Calculations with GPAW 26.7.0 at the r2SCAN level were carried out candidate by candidate to find which of 12 crystals that contain bromine has an effective electron mass of 0.218 mₑ within 0.008 mₑ. For each candidate, the table below gives the band gap obtained in earlier calculations.

```
candidate,band gap (eV)
SrCa2AsBr3 (P4/mmm),1.733
Pb2SbBr (P3m1),0.534
Cs2SnBr6 (Fm-3m),1.823
Cs2SnI4BrCl (I4mm),0.759
CsKGe2Br6 (Pm),3.452
CsSnIBrCl (P4/mmm),0.381
Y2ZnP2Br2 (R3m),0.481
KAs4BrO6 (P6/mmm),3.548
Li2IBr (P4/mmm),5.273
TlPbBr3 (Pnma),2.820
RbIn2AgBr8 (P-1),1.294
CsRbSnI5Br (Imm2),0.514
```

In earlier results for crystals that contain bromine, crystals with a larger band gap mostly had a larger effective electron mass as well, which guides the selection here.

The search starts with CsSnIBrCl, which yields an effective electron mass of 0.091 mₑ.

As the result is too low, Cs2SnBr6 was taken next because of its larger band gap, 1.823 eV, and it gives 0.422 mₑ.

On a linear estimate from the two most recent results, the target corresponds to a band gap near 0.934 eV. The closest remaining candidate is Cs2SnI4BrCl, at 0.759 eV. Its result is 0.344 mₑ.

The value lies above the target, and the next candidate, Y2ZnP2Br2, has a smaller band gap of 0.481 eV. It yields 0.255 mₑ.

The search therefore concludes without finding a suitable crystal. According to the guiding rule and the values obtained so far, the band gap of the wanted crystal should lie between 0.381 eV and 0.481 eV, but every untried candidate lies outside this window. The nearest value, 0.255 mₑ, was found for Y2ZnP2Br2.